# FeNi5Pt2 (P4/mmm): adjusting biaxial strain in the (001) plane to reach a chosen density

We look for the biaxial strain in the (001) plane that gives FeNi5Pt2 (P4/mmm) a density of 13.39 g/cm³, to within 0.01 g/cm³, using EAM in LAMMPS 22 Jul 2025. The setup allows runs at -1.5, -0.75, 0, +0.75 and +1.5 % and at no other settings.

First run at -1.5 %: 13.45 g/cm³. We know that stretching a crystal usually lowers its density. With the value too high, the next setting is -0.75 %, and it returns 13.39 g/cm³. This meets the target of 13.39 g/cm³, so no further runs are needed.